**Target volume per atom for InAs (zinc blende): search over biaxial strain in the (001) plane**

At which biaxial strain in the (001) plane does the volume per atom of InAs (zinc blende) come to 27.03 Å³, within 0.08 Å³? Calculations with PBEsol in GPAW are used to answer this. Calculations are available only at the following settings: -4.5, -3, -1.5 and 0 %.

Starting at 0 %, the calculation returns 28.07 Å³.
It is known that stretching a crystal usually gives it more volume. As the value was too high, the search moved to -1.5 %, and the result was 27.69 Å³.
Linear estimation from the last two runs places the target near -4.1 %. The closest available setting, -4.5 %, gives 26.86 Å³.
The runs at -4.5 % and -1.5 % enclose the target, so the next run is placed at -3 %, yielding 27.28 Å³.
Neither -4.5 % nor -3 % gives a result within the tolerance of the target value, although the target of 27.03 Å³ lies between their results and no setting lies between them. The best available result is 26.86 Å³, at -4.5 %. By linear interpolation, the target would be reached near -3.9 %.